The question addressed here is what biaxial strain in the (001) plane gives Sr2CaF6 (Immm) a band gap of 6.61 eV, within 0.01 eV. It is answered by a sequence of PBEsol calculations in VASP 6.6.1. Calculations are available only at the following settings: 0, +1.2, +2.4 and +3.6 %.

At 0 %, the initial calculation yields 6.88 eV.

At the extreme setting used first, the value was too high. This leaves only the settings on one side to be tried. The run at +1.2 % gives 6.81 eV.

From the last two runs, a linear estimate puts the target at about +4.6 %. Of the settings available, +3.6 % lies closest, and there the result is 6.61 eV.

The deviation from the target is within the tolerance, and the search stops here.

The table that follows gathers all of the runs described above, in their original order.

| strain (%) | band gap (eV) |
|---|---|
| 0 | 6.88 |
| 1.2 | 6.81 |
| 3.6 | 6.61 |